Among 9 crystals that contain tin, we search for one with a mean nearest-neighbour distance of 2.018 Å within 0.040 Å. Candidates are computed one by one using PBEsol in VASP. Each candidate's mean atomic mass, available beforehand, is tabulated below.

| candidate | mean atomic mass (u) |
|---|---|
| NiCuSn (I4mm) | 80.32 |
| CaSn2Sb2 (P-3m1) | 104.20 |
| SrSnS3 (cubic perovskite) | 60.50 |
| TaSnS4 (Cmmm) | 71.32 |
| V4GeSnC4 (Imm2) | 44.32 |
| Zn2SnO3 (I4/mmm) | 49.58 |
| Si3Sn2Pb2C3 (R3m) | 77.21 |
| Cu2SnO4 (Pbam) | 44.26 |
| Ca3SnSe4 (Pm-3m) | 69.35 |

Guided by earlier results for crystals that contain tin, in which a higher mean atomic mass mostly accompanies a larger mean nearest-neighbour distance, the search picks candidates accordingly.

Starting with Ca3SnSe4 yields 2.950 Å. Next is Cu2SnO4, whose mean atomic mass of 44.26 u is lower. Its result is 2.023 Å. Since this agrees with the target of 2.018 Å, the search ends with this crystal.